Maximum zone-centre phonon frequency without LO shift of crystals that contain hafnium: search for a target value

The maximum zone-centre phonon frequency without LO shift was to come to 713.0 cm⁻¹, within 20.0 cm⁻¹, for one of 12 crystals that contain hafnium. The candidates were calculated singly with PET-OMat-S in UPET. Earlier calculations had already given the volume per atom of every candidate. These values are listed below.

```
candidate,structure,volume per atom (Å³)
HfSiGe2,P-4m2,25.1
Zr2HfMoO8,Pmm2,11.1
Hf4W2SiGeO16,P-4m2,12.4
HfTa2C3,Cmcm,11.6
HfNbN2,P-6,12.2
Hf2SiC,R-3m,15.7
Hf4VN3,P6_3/mmc,13.6
HfSi2Ge3,P3m1,24.1
Hf2Si2Ge3C,Amm2,20.0
HfTiCuP3,Pmm2,15.6
HfZn3,Fm-3m,16.3
HfCrC2,P4/mmm,10.9
```

The candidates were ordered using earlier results for crystals that contain hafnium: in those, a larger volume per atom mostly meant a lower maximum zone-centre phonon frequency without LO shift. For Zr2HfMoO8, the first candidate, the maximum zone-centre phonon frequency without LO shift came out as 645.5 cm⁻¹. Too low, so the search moved to a smaller volume per atom, choosing HfCrC2 at 10.9 Å³. It gave 705.1 cm⁻¹. This was the crystal that was sought, and the search stopped after two runs.